For Cd2Ag3BiO6 (C2/m), we search for the biaxial strain in the (010) plane that gives a maximum zone-centre phonon frequency without LO shift of 556.33 cm⁻¹, within 2.00 cm⁻¹, using PBEsol as implemented in the unnamed code. We compute this quantity only at -3, -2, -1 and 0 %.

We start at -1 % and obtain 572.61 cm⁻¹. This lies above the target, and one point cannot show how the value changes, so a second run follows at -3 %. It gives 603.60 cm⁻¹. A straight line through the last two runs reaches the target at about +0.1 %. The nearest available setting, 0 %, gives 555.80 cm⁻¹. With this value inside the tolerance around the target of 556.33 cm⁻¹, the search concludes.